The question here is which of 14 crystals that contain palladium has an elastic constant C11 of 295.77 GPa, to within 8.00 GPa. We calculate the elastic constant C11 for one candidate at a time with PET-OMat-S in UPET 0.3.1.

Earlier calculations give the following mean nearest-neighbour distances for the candidates.

```
candidate     structure  mean nearest-neighbour distance (Å)
Ba2Pd4Si3P         P4mm                                 2.70
CaPd          CsCl type                                 3.07
CoNi4Pd2Pt         P4mm                                 2.52
In3Ni2Au3Pd4       P3m1                                 2.69
CeAl3NiPd      P6_3/mmc                                 2.67
Li4In2CoPd          R3m                                 2.67
HfPdBi             I4mm                                 2.91
ZrPd5             F-43m                                 2.75
Lu2Pd2Si         P4/mbm                                 2.74
FeCo2Pd          P4/mmm                                 2.59
YNbPd              I4mm                                 2.89
MnCo2Pd2            R3m                                 2.54
MnFeCo3Pd3         R-3m                                 2.65
Ni3PdSi2          P-3m1                                 2.38
```

Among crystals that contain palladium, a larger mean nearest-neighbour distance has mostly gone with a lower elastic constant C11 in earlier results. We use this to choose the next candidate. We start with CaPd, which gives 55.41 GPa. The result is too low. Choosing a smaller mean nearest-neighbour distance, we take MnCo2Pd2, whose mean nearest-neighbour distance is 2.54 Å, and get 239.44 GPa. The last two results, taken on a straight line, reach the target at a mean nearest-neighbour distance of approximately 2.38 Å. The candidate closest to this value is Ni3PdSi2 (2.38 Å), for which the result is 310.76 GPa. This is above the target, so we move to a crystal with a larger mean nearest-neighbour distance, namely CoNi4Pd2Pt (2.52 Å), which gives 253.27 GPa. The results gathered so far, together with the search rule, narrow the mean nearest-neighbour distance of the wanted crystal to between 2.38 Å and 2.52 Å. As there are no untried candidates in that range, the search ends here. The closest we got was Ni3PdSi2's value of 310.76 GPa.